Which pressure brings the lattice parameter a of TaNbN2 (P-6m2) to 2.9552 Å, give or take 0.0020 Å? The calculations below, done with PET-MAD-S 1.6 in UPET 0.3.1, settle it. The available runs are at 0, 3, 6 and 12 GPa, and computing at any other setting was not possible.

A first run at 0 GPa yields 2.9663 Å. Here the physics helps: pressure usually shortens the lattice parameters. With the current value too high, the search moves to 6 GPa, giving 2.9453 Å. Based on a straight line through the previous two runs, about 3.2 GPa should do it. Running at 3 GPa, the nearest option, gives 2.9555 Å. That is within tolerance of the target, so the search stops here.